At which pressure does the band gap of KBr (CsCl type) reach 5.6 eV, within 0.1 eV? Runs with HSE06@PBE in GPAW answer this. Before these calculations, all structures had been relaxed with PBEsol. The choice is limited to 0, 2, 4 and 8 GPa, since calculations are possible at these settings and at no others.

At 0 GPa, the first calculation gives 5.2 eV.

The first run used the setting at one end of the range, and its result was too low. Only settings on one side remain, so the next run used 2 GPa, which gave 5.6 eV. Since the result is within the tolerance, the search ends.